Searching crystals of three elements for a target mean nearest-neighbour distance

The question is which of 15 crystals of three elements has a mean nearest-neighbour distance of 1.875 Å within 0.030 Å. To answer it, we calculate the mean nearest-neighbour distance with HSEsol in the unnamed code, taking the candidates one by one.

As a guide, the following table gives the known mean atomic mass of each candidate.

```
candidate     structure  mean atomic mass (u)
Al2Ni5Cu         I4/mmm                  51.4
Sc2GaC         P6_3/mmc                  42.9
MgScZn2         Heusler                  50.0
MgGeAs2           I-42d                  61.7
Nb4CN2            I-4m2                  58.8
Hf2GaC         P6_3/mmc                 109.7
NiPdSi2            Pmm2                  55.3
TiMoN              Imma                  52.6
YInO3               R3c                  50.3
Ca2Ni2O5         P4/mmm                  30.8
Ta6Si2Ge          P-62m                 134.9
BaNiCu2             R3m                  80.8
LaLuSe3            Pnma                 110.2
CoPtSi     half-Heusler                  94.0
AlCuO2         P6_3/mmc                  30.6
```

Our choice is guided by earlier results for crystals of three elements, in which a higher mean atomic mass mostly went along with a larger mean nearest-neighbour distance.

The first candidate is Nb4CN2, and the calculation gives a mean nearest-neighbour distance of 2.144 Å. Since the result is too high, AlCuO2 comes next. Its mean atomic mass of 30.6 u is lower. The calculation gives 1.855 Å. Since this is within the tolerance of the target, this crystal is the one we were looking for.